The question is at which isotropic strain the band gap of BaF2 (fluorite) reaches 6.75 eV, within 0.03 eV. I answered it with PBE calculations in the unnamed code. The setup allows runs at -2.75, 0, +0.85 and +2.24 % and at no other settings.

Run one, at +2.24 %: 6.43 eV.

With the first run at the limit of the range giving a value that was too low, every remaining setting lies on one side of it. Next in line was 0 %, which gave 6.73 eV. That is within the tolerance of the target, so the search ends here.